We are looking for a crystal among 11 crystals of four elements whose minimum optical phonon frequency is 99.16 cm⁻¹, to within 2.00 cm⁻¹. Each candidate is calculated with PET-OMat-S in UPET, one after the other.

Below are the values of bulk modulus for all candidates, as obtained in earlier calculations.

| candidate | structure | bulk modulus (GPa) |
|---|---|---|
| ZrTaAl4Co6 | Pmm2 | 162.5 |
| Fe2Ni2PdIr3 | Pmm2 | 170.8 |
| Zn5HgTe5S | Cm | 42.8 |
| ZrHfAl2Fe2 | P-62m | 134.8 |
| ZrHf2CN2 | P3m1 | 230.5 |
| ZrHfNi2Sn2 | R3m | 120.9 |
| InNi2BiSb2 | R3m | 70.8 |
| WMoSi2Ge2 | P4mm | 181.7 |
| Sc2AlIn2N5 | C2/m | 176.5 |
| Mn3Co3Ni2N2 | P4mm | 144.4 |
| Ca3Ag3BiP2 | P-6 | 54.9 |

Earlier results for crystals of four elements show that those with a higher bulk modulus mostly have a higher minimum optical phonon frequency. We use this to guide the choice of candidates. For the first candidate, ZrHfAl2Fe2, the result is 69.25 cm⁻¹. That is too low, so the next candidate should have a higher bulk modulus. We chose WMoSi2Ge2, whose bulk modulus is 181.7 GPa, and it gives 131.07 cm⁻¹. Drawing a straight line through the last two results, we expect the target at a bulk modulus of roughly 157.5 GPa. ZrTaAl4Co6, with 162.5 GPa, is the nearest remaining candidate and gives 110.89 cm⁻¹. A linear estimate from the two most recent results gives a bulk modulus of about 151.3 GPa. The nearest remaining crystal is Mn3Co3Ni2N2, with 144.4 GPa, and it gives 98.28 cm⁻¹. With this value inside the tolerance, the search is complete and this crystal is the answer.